The task is to find the biaxial strain in the (0001) plane at which Al3InN4 (P3m1) has a band gap of 2.496 eV, to within 0.007 eV, using calculations with HSE06@PBE in GPAW. The structures entering these calculations come from an earlier relaxation with PBEsol. You are limited to the settings -1.5, -1, -0.5 and 0 %, and no runs can be made at values in between.

At 0 %, where we start, the calculation gives 2.582 eV. Since the first run already sat at an end of the range and came out too high, the search can only move the other way. -0.5 % gives 2.549 eV.

A linear estimate from the last two runs puts the target at roughly -1.30 %. The nearest setting available is -1.5 %, which gives 2.478 eV. One of the runs at -1.5 % and -0.5 % is above the target and the other below, so we choose -1 % between them. The result is 2.515 eV. The search ends without a match. The neighbouring settings -1.5 % and -1 % give results on either side of the target of 2.496 eV, but neither falls within the tolerance. The closer of the two is -1.5 %, with 2.478 eV, and a straight line between the two results would reach the target at about -1.26 %.